## A target Young's modulus among crystals of three elements

Among 13 crystals of three elements, the search looks for one with a Young's modulus of 109 GPa, within 6 GPa. Each candidate is calculated separately with PET-OMAD-S in UPET.

Earlier calculations give the volume per atom of each candidate, listed below.

```
candidate              volume per atom (Å³)
Ga3InP4 (P-43m)                        21.4
Sc4Se3N (Pm-3m)                        17.6
CdCu4S5 (R3m)                          18.2
Hf3CN2 (I4/mmm)                        11.7
Pt2TeS (Fmmm)                          22.1
Al4SbAs3 (P3m1)                        24.3
ScAl2N3 (P3m1)                         11.7
TiPtSi2 (Pm)                           15.1
Al4AsP3 (P-4m2)                        21.0
MgAuSb (half-Heusler)                  22.4
BeAlNi2 (Heusler)                      10.3
LiAlGa (P6_3/mmc)                      16.3
TiCu6Mo (Pmm2)                         12.4
```

The choice of candidate follows a trend from earlier results for crystals of three elements: where the volume per atom is larger, the Young's modulus is mostly lower. The first run, for Al4SbAs3, yields a Young's modulus of 80 GPa. With the value too low, MgAuSb follows, with a smaller volume per atom of 22.4 Å³. It yields 62 GPa. Contrary to the rule of thumb, MgAuSb lies further from the target, which shows that volume per atom alone does not decide. The search goes on. Since the value is below the target, a crystal with a smaller volume per atom is chosen next. This is Al4AsP3, at 21.0 Å³, and it gives 104 GPa. With this value inside the tolerance, the crystal is the one sought, and the workflow finishes after three runs.